# Finding the biaxial strain in the (111) plane that gives CeN (rock salt) a chosen volume per atom

My aim was to find the biaxial strain in the (111) plane for which the volume per atom of CeN (rock salt) comes to 15.972 Å³ with an accuracy of 0.020 Å³. I did this with r2SCAN in GPAW 26.7.0. Runs were possible only at -1, -0.5, 0, +0.5 and +1 %, so I had to choose from these values.

My first run, at -0.5 %, gave 15.893 Å³.
Because stretching a crystal usually gives it more volume, and my value was too low, I tried 0 % next and obtained 15.984 Å³.
That is close enough to the target of 15.972 Å³, and the search ended after two runs.